Which of 10 crystals that contain nitrogen has an effective electron mass of 0.496 mₑ, within 0.010 mₑ? The effective electron mass is calculated with LDA in ABINIT 10.8.3, one candidate at a time.

Values of band gap for the candidates are known from earlier calculations and are given in the following table.

```
candidate,structure,band gap (eV)
ScAlIn2N4,R-3m,1.7
ScInN2,I-42d,2.0
InBN2,I-42d,2.1
GaAlN2,R3m,2.8
BN,P-6m2,4.2
BN,R3m,4.0
YScGaN3,P3m1,0.7
BN,P6_3/mmc,3.4
GaInN2,I-42d,0.6
YSc2Ga2N5,Imm2,0.7
```

Among crystals that contain nitrogen, earlier results indicate that a larger band gap mostly goes with a larger effective electron mass. The choice of candidates was guided by this.

Starting with BN (P-6m2), an effective electron mass of 0.833 mₑ is obtained. To bring the value down, ScInN2 is calculated (band gap 2.0 eV, smaller): 0.471 mₑ. From a straight line through the latest two points, a band gap of about 2.2 eV is expected. InBN2 (2.1 eV) is calculated next: 0.369 mₑ. Contrary to expectation, InBN2 lies further from the target. So the band gap alone does not decide the outcome, and the search goes on. To raise the value, GaAlN2 is calculated (band gap 2.8 eV, larger): 0.253 mₑ. The result for GaAlN2 moved away from the target, against the rule of thumb. The band gap is therefore not all that counts. The search is continued. To raise the value, BN (R3m) is calculated (band gap 4.0 eV, larger): 0.494 mₑ. With this result the search ends, since this crystal is the one being looked for.